At what strain along [110] under uniaxial stress does the density of KFe2As2 (I4/mmm) reach 5.115 g/cm³, within 0.004 g/cm³? We answer this with PBE calculations in Quantum ESPRESSO. Keep the available settings in mind. They are -4.5, -3, -1.5 and 0 %, and nothing in between.

At 0 %, the first run gives 5.033 g/cm³. With the value too low, we look to what we know: stretching a crystal usually lowers its density. This points to -1.5 %, which gives 5.069 g/cm³. Draw a straight line through the last two results. It hits the target near -3.4 %. We run at -3 %, the closest setting we have, and get 5.086 g/cm³. Using a straight line through the last two runs, we expect the target near -5.6 %. The closest setting is -4.5 %, and it gives 5.116 g/cm³. Good, that is within the tolerance. No more runs are needed.